# Searching films with (100) faces for a target electron affinity

Which of 11 films with (100) faces has an electron affinity of 3.36 eV, within 0.08 eV? Each candidate is calculated in turn. The calculations use vdW-DF-cx in SIESTA. Relaxation of the structures was done first, with PBE.

Earlier calculations supply the band gap. The table gives it for every candidate.

<table>
<tr><th>candidate</th><th>crystal structure</th><th>film</th><th>band gap (eV)</th></tr>
<tr><td>Pb5Te4Se(100)</td><td>C2/m</td><td>13.2 Å</td><td>0.885</td></tr>
<tr><td>SiGe(100)</td><td>Pmma</td><td>4.0 Å, H-capped</td><td>2.227</td></tr>
<tr><td>HfO2(100)</td><td>P4_2/nmc</td><td>14.4 Å</td><td>3.856</td></tr>
<tr><td>BaClF(100)</td><td>P4/nmm</td><td>8.9 Å</td><td>5.751</td></tr>
<tr><td>In3SbAsP(100)</td><td>Imm2</td><td>8.9 Å</td><td>0.634</td></tr>
<tr><td>ZrTiO4(100)</td><td>P-42_1m</td><td>4.8 Å</td><td>3.517</td></tr>
<tr><td>AlGa2SbAs2(100)</td><td>I-4m2</td><td>8.4 Å</td><td>0.871</td></tr>
<tr><td>In3AsP2(100)</td><td>I-4m2</td><td>4.3 Å</td><td>1.706</td></tr>
<tr><td>KMgSb(100)</td><td>P4/nmm</td><td>14.5 Å</td><td>1.099</td></tr>
<tr><td>GeSnO4(100)</td><td>Cmmm</td><td>13.1 Å</td><td>0.576</td></tr>
<tr><td>Mg4ZnS5(100)</td><td>C2/m</td><td>5.3 Å</td><td>1.600</td></tr>
</table>

Among films with (100) faces, a larger band gap mostly goes with a smaller electron affinity. Earlier results show this. The choice of candidate follows from it. A first calculation for BaClF(100) gives 0.45 eV. The result is too low. Next comes SiGe(100), with a smaller band gap of 2.227 eV. Its value is 2.85 eV. The last two results suggest, on a straight line, a band gap of about 1.478 eV. The nearest candidate still open is Mg4ZnS5(100) (1.600 eV). Its result is 3.36 eV. The match is found. The search ends here, after three runs.